# Screening crystals of space group Cm that contain nitrogen for a target entropy at 298 K

Which of 11 crystals of space group Cm that contain nitrogen has an entropy at 298 K of 9.52 J/(K·mol of atoms), within 0.50 J/(K·mol of atoms)? The entropy at 298 K is calculated for one candidate at a time with PBEsol in VASP. For each candidate, the mean atomic mass is already known:

```json
[
  {"candidate": "ScGaN2", "mean atomic mass (u)": 35.67},
  {"candidate": "B4P3N", "mean atomic mass (u)": 18.77},
  {"candidate": "ScGa3N4", "mean atomic mass (u)": 38.77},
  {"candidate": "Ga3AlN4", "mean atomic mass (u)": 36.52},
  {"candidate": "GaInN2", "mean atomic mass (u)": 53.14},
  {"candidate": "B4PN3", "mean atomic mass (u)": 14.53},
  {"candidate": "B2PN", "mean atomic mass (u)": 16.65},
  {"candidate": "GaIn3N4", "mean atomic mass (u)": 58.78},
  {"candidate": "Ga3InN4", "mean atomic mass (u)": 47.50},
  {"candidate": "Al3InN4", "mean atomic mass (u)": 31.47},
  {"candidate": "ScAl3N4", "mean atomic mass (u)": 22.74}
]
```

In earlier results for crystals of space group Cm that contain nitrogen, mean atomic mass and entropy at 298 K have mostly risen together, a higher mean atomic mass going with a higher entropy at 298 K. This helps decide which candidate to try. First, Ga3AlN4 is calculated. Its entropy at 298 K is 15.00 J/(K·mol of atoms). Since the value is too high, the search turns to a lower mean atomic mass, choosing B4P3N (18.77 u). It gives 9.56 J/(K·mol of atoms). With this result the target is met, and the search among the crystals is complete.